This entry follows a search among 10 crystals of space group P-62m for a formation energy of -2.49 eV/atom, to within 0.10 eV/atom. Each candidate was calculated in turn with PBE+U in VASP 6.6.1. Earlier calculations give the following values of volume per atom for the candidates.

```
candidate     volume per atom (Å³)
Sr4Co3F14                     14.2
Gd3Mg8Zn6Cu                   20.5
Sr4Ni3F14                     13.9
Rb3Nb3Co2O12                  16.0
Ba3Mn3B2O12                   12.6
Sr2Ca2Mn3F14                  13.8
Ca4Co3F14                     12.4
GdCo3Ge2                      15.0
Ba4Co3F14                     16.0
Eu2Zn6Ge3                     20.1
```

Earlier data on crystals of space group P-62m point the way here. Those with a larger volume per atom mostly show a higher formation energy. The first candidate is GdCo3Ge2, whose formation energy comes out at -0.41 eV/atom. Above the target, so the search turns to a smaller volume per atom. For Ca4Co3F14, with a volume per atom of 12.4 Å³, the result is -3.34 eV/atom. A straight-line estimate through the last two results lands at a volume per atom of about 13.2 Å³. Since Ba3Mn3B2O12, at 12.6 Å³, is closest among the rest, it was run next and gave -2.52 eV/atom. So this is the crystal we were after, and no further candidates need checking.